### A target band gap among crystals that contain lithium

The question is which of 11 crystals that contain lithium has a band gap of 1.50 eV, within 0.06 eV. The band gap is calculated one candidate at a time with PBEsol in the unnamed plane-wave code.

Earlier calculations give the formation energy for every candidate. The following table lists them.

```
candidate       structure  formation energy (eV/atom)
LiCuO2               R-3m                       -1.08
LiTaO2           P6_3/mmc                       -2.47
Li4AsH             I4_1/a                       -0.53
LiOsGe2O6           Fm-3m                       -0.95
LiPt5              P6/mmm                       -0.06
LiAu5               F-43m                       -0.10
LiAl                Fd-3m                       -0.17
LiAu7O4              C2/m                       -0.14
LiTaNbAgTe6            Cm                       -0.40
LiAu8              I4/mmm                       -0.16
LiCuS        half-Heusler                       -0.76
```

The choice of candidates follows a trend seen in earlier results for crystals that contain lithium. In these, a higher formation energy usually comes with a smaller band gap.

The calculation for LiAu8 comes first. It yields 0.00 eV. This is too low. A crystal with a lower formation energy is next: LiCuO2, with -1.08 eV/atom. It gives 0.29 eV. Too low, so we move to a lower formation energy. The candidate is LiTaO2, at -2.47 eV/atom. The calculation yields 1.91 eV. The search ends here without a match. The results so far and the search rule place the wanted crystal at a formation energy between -2.47 eV/atom and -1.08 eV/atom. None of the untried candidates has a formation energy in that range. The closest result was that of LiTaO2, at 1.91 eV.